# Screening crystals of space group Pnma that contain phosphorus by density

The question is which of 12 crystals of space group Pnma that contain phosphorus comes within 0.30 g/cm³ of a density of 5.79 g/cm³. Calculations with SevenNet-l3i5 in SevenNet 0.13.0 check one candidate at a time. The following list shows the mean atomic mass, known for all candidates.

| candidate | mean atomic mass (u) |
|---|---|
| NbMnP | 60 |
| ZrVP | 58 |
| MnP | 43 |
| CoWP | 91 |
| CrP | 41 |
| NbReP | 103 |
| MgCuP | 40 |
| Ru2P | 78 |
| FeCoP | 49 |
| CoReP | 92 |
| ZrP2 | 51 |
| NbCrP | 59 |

In crystals of space group Pnma that contain phosphorus, a higher mean atomic mass usually comes with a higher density, according to earlier results. The search relies on this.

For FeCoP, the first candidate, the calculation gives 7.46 g/cm³. The result exceeds the target. We move to a lower mean atomic mass and pick MgCuP (40 u), which gives 4.41 g/cm³. From a straight line through the last two points, the target falls at a mean atomic mass of about 44 u. We take MnP (43 u), the nearest one left, and get 5.97 g/cm³. This is the crystal sought. The search takes three runs in all.